# Finding the biaxial strain in the (001) plane that gives Ti5NbO12 (C2/m) a chosen mean nearest-neighbour distance

My aim was to find the biaxial strain in the (001) plane for which the mean nearest-neighbour distance of Ti5NbO12 (C2/m) comes to 1.9288 Å with an accuracy of 0.0008 Å. I did this with PET-MAD-S 1.6 in UPET. The settings available to me were -2.4, -1.6, -0.8 and 0 %, and no others.

At 0 %, where I began, the value came out as 1.9457 Å. Because stretching a crystal usually moves its atoms apart, and my value was too high, I tried -0.8 % next and obtained 1.9409 Å. I drew a straight line through my last two results, which crosses the target near -2.82 %. The nearest setting available was -2.4 %, giving 1.9289 Å. Since this lies within the tolerance, I took it as the final result and stopped.